We look for the strain along [001] under uniaxial stress that gives GaP (zinc blende) a band gap of 1.53 eV, to within 0.01 eV. Each run is an r2SCAN+rVV10 calculation in VASP. Each run must use one of the listed settings. These are 0, +1.5, +3 and +4.5 %.

At +3 %, the first run gives 1.61 eV. Too high, then. With one run, the direction is not yet clear. We try 0 % next and get 1.79 eV. Next comes a linear estimate. The last two runs point to about +4.3 %. At +4.5 %, the closest setting, the result is 1.53 eV. This is within the tolerance. The search ends.